Search over biaxial strain in the (0001) plane for the band gap of Ge3N4 (P6_3/m)

Target for Ge3N4 (P6_3/m): band gap of 2.06 eV, tolerance 0.02 eV. The setting varied is biaxial strain in the (0001) plane. Calculations use WC in SIESTA. We can compute at -3.6, -2.4, -1.2 and 0 %, and at no setting in between.

Starting at 0 %: 1.85 eV.

Starting at an end of the range gave a value that was too low. That leaves settings on one side only. The next run uses -1.2 % and gives 2.07 eV.

The target is met within tolerance after two runs. No further runs.

Interpolated setting for exactly 2.06 eV: about -1.15 %.